The question here is at which pressure the density of states near the Fermi level of Cu3GeO4 (Cm) reaches 0.731 states/eV per atom, within 0.010 states/eV per atom, and we answer it with rev-vdW-DF2 calculations in VASP 6.6.1. We're limited here, because the only settings available for a run are 0, 3, 6 and 12 GPa.

Beginning at 0 GPa, the result is 0.525 states/eV per atom.
An extreme setting was tried first, and its value is too low. The search therefore moves to the remaining side, starting with 3 GPa, which yields 0.597 states/eV per atom.
A straight line through the last two runs reaches the target at about 8.6 GPa. The nearest setting we can use is 6 GPa, and it gives 0.730 states/eV per atom.
So we have hit the target of 0.731 states/eV per atom within the tolerance, and it took three runs in total.